**Finding a crystal with a specified ionisation energy among films with (0001) faces**

Among 11 films with (0001) faces, we seek one with an ionisation energy of 5.575 eV within 0.200 eV. The calculations use PBE as implemented in Quantum ESPRESSO, one candidate at a time.

Earlier calculations give the mean nearest-neighbour distance of each candidate, as listed below.

| candidate | crystal structure | film | mean nearest-neighbour distance (Å) |
|---|---|---|---|
| SiO2(0001) | P3_121 | 7.3 Å | 1.5898 |
| Si3N4(0001) | P6_3/m | 7.3 Å | 1.6865 |
| NaLi2Bi(0001) | – | 8 Å, Na at the surface | 2.8637 |
| Y2O3(0001) | R-3c | 15.2 Å | 2.1983 |
| Na3Sb(0001) | P6_3/mmc | 4.8 Å | 3.0706 |
| Al2O3(0001) | R-3c | 4.4 Å | 1.7534 |
| YGa3O6(0001) | – | 9 Å, Y at the surface | 1.9419 |
| GaIn3O6(0001) | – | 10 Å, Ga at the surface | 2.0292 |
| AlN(0001) | P6_3/mmc | 18.8 Å | 1.9147 |
| MgSiO3(0001) | R-3 | 9.2 Å | 1.8235 |
| Rh2S3(0001) | R-3c | 7.9 Å | 2.2860 |

In earlier results for films with (0001) faces, a larger mean nearest-neighbour distance usually accompanies a lower ionisation energy. Candidates are chosen with this in mind.

The search begins with Na3Sb(0001). Its ionisation energy is 2.769 eV. The result undershoots. A smaller mean nearest-neighbour distance should help, so we take Rh2S3(0001) (2.2860 Å). It returns 5.114 eV. A linear estimate from the last two results suggests a mean nearest-neighbour distance near 2.1318 Å. The closest remaining candidate is Y2O3(0001), with 2.1983 Å. Its result is 3.465 eV. Y2O3(0001) does not follow the trend. Its result moves away from the target, so the mean nearest-neighbour distance is not the sole guide. The search goes on. Since the value is below the target, we try Si3N4(0001), with a smaller mean nearest-neighbour distance of 1.6865 Å. This gives 5.766 eV. It matches 5.575 eV within the tolerance. The search ends after four runs.